Searching crystals of space group P3m1 for a wanted value of volume per atom

Using RPBE in VASP 6.6.1, we calculated the volume per atom of one candidate at a time, looking among 10 crystals of space group P3m1 for a value of 14.0 Å³ within 0.7 Å³. The known mean atomic mass of each candidate is given below.

<table>
<tr><th>candidate</th><th>mean atomic mass (u)</th></tr>
<tr><td>Zn2SeS</td><td>60.45</td></tr>
<tr><td>Pb2TeSe</td><td>155.24</td></tr>
<tr><td>ZrSiC2</td><td>35.83</td></tr>
<tr><td>WPN</td><td>76.27</td></tr>
<tr><td>Ni2Pt2IrSi4</td><td>90.23</td></tr>
<tr><td>Ta3WC2</td><td>125.12</td></tr>
<tr><td>GaInAsP</td><td>72.61</td></tr>
<tr><td>Ti2NbW3N6</td><td>68.68</td></tr>
<tr><td>GaInSbP</td><td>84.32</td></tr>
<tr><td>GaInBiP</td><td>106.12</td></tr>
</table>

Among crystals of space group P3m1, earlier results showed that the volume per atom was mostly larger where the mean atomic mass was higher. The search followed this trend.

The first candidate was Pb2TeSe, whose volume per atom came out as 43.1 Å³. Being too high, the result led to the choice of Zn2SeS, a crystal with a lower mean atomic mass of 60.45 u, which yielded 22.7 Å³. Since the last result was too high, a candidate with a lower mean atomic mass was taken. For ZrSiC2 (35.83 u), 13.7 Å³ was obtained. This crystal fell within the tolerance, so the search was complete after three runs.